# Screening films that contain iron for a target surface energy

We look for a crystal among 13 films that contain iron whose surface energy is 3.6 J/m², to within 0.1 J/m². Each candidate is calculated in turn with PBEsol, using VASP. The table below gives the mean nearest-neighbour distance of the candidates, as obtained in earlier calculations.

| candidate | crystal structure | film | mean nearest-neighbour distance (Å) |
|---|---|---|---|
| FeGe2(101) | I4/mcm | 3.7 Å | 2.3910 |
| Fe2Ni(10-11) | CdI2 type | 4.0 Å | 2.3585 |
| Fe3Ni(110) | Fm-3m | 7.9 Å | 2.3942 |
| FeB(001) | Pnma | 9.9 Å | 1.9136 |
| GdFe2Ge2(100) | I4/mmm | 4.0 Å | 2.4319 |
| Fe3Ni2(0001) | R-3m | 12.1 Å | 2.3440 |
| FeNi2Pd(100) | I4/mmm | 3.6 Å | 2.4291 |
| FeCoB(010) | Ima2 | 7.5 Å | 2.0198 |
| Fe2CoPd(110) | P4/mmm | 7.6 Å | 2.4232 |
| FeNi(10-11) | R-3m | 8.5 Å | 2.4177 |
| Fe3Pt(111) | Cu3Au type | 8.5 Å | 2.5665 |
| Fe2CoPt(001) | Cmcm | 8.1 Å | 2.4379 |
| FeSn2(101) | I4/mcm | 6.1 Å | 2.5829 |

Since earlier results for films that contain iron show that a larger mean nearest-neighbour distance mostly goes with a lower surface energy, the mean nearest-neighbour distance serves as a guide in this search.

We start with Fe2CoPd(110), which gives 2.4 J/m². Since the value is too low, the next candidate is FeCoB(010), with a smaller mean nearest-neighbour distance of 2.0198 Å. Its result is 3.6 J/m². This is the crystal that was looked for, so the search ends here.